Finding a target effective electron mass in crystals of space group I-4 that contain selenium

Goal: among 10 crystals of space group I-4 that contain selenium, find one whose effective electron mass is 0.06 mₑ within 0.01 mₑ. Calculations use LDA in CP2K 2026.2, one crystal at a time.

We already have the band gap of every candidate from earlier calculations. The table shows them.

| candidate | band gap (eV) |
|---|---|
| ZnAlGaSe4 | 1.8 |
| ZrSnSe4 | 0.8 |
| YInAg2Se4 | 0.9 |
| MgCuAgSiSe4 | 0.6 |
| MgAlGaSe4 | 2.1 |
| AlGaAg2Se4 | 0.6 |
| ZnGa2Se4 | 1.4 |
| CaMgGaAgSe4 | 1.3 |
| MgAg2GeSe4 | 0.3 |
| GaAg2BSe4 | 0.8 |

We use a trend from earlier results for crystals of space group I-4 that contain selenium: where the band gap is larger, the effective electron mass is mostly larger.

1. We start with CaMgGaAgSe4, which gives 0.15 mₑ.
2. Above target. YInAg2Se4 has a smaller band gap, 0.9 eV, and gives 0.18 mₑ.
3. The result for YInAg2Se4 moved away from the target, against the rule of thumb. So the band gap is not all that counts. We continue. Since the result is too high, the next candidate has a smaller band gap: MgCuAgSiSe4, at 0.6 eV, giving 0.09 mₑ.
4. Too high. Next is MgAg2GeSe4, whose band gap is smaller, at 0.3 eV. The result is 0.06 mₑ.

That is the crystal we were after. The search ends.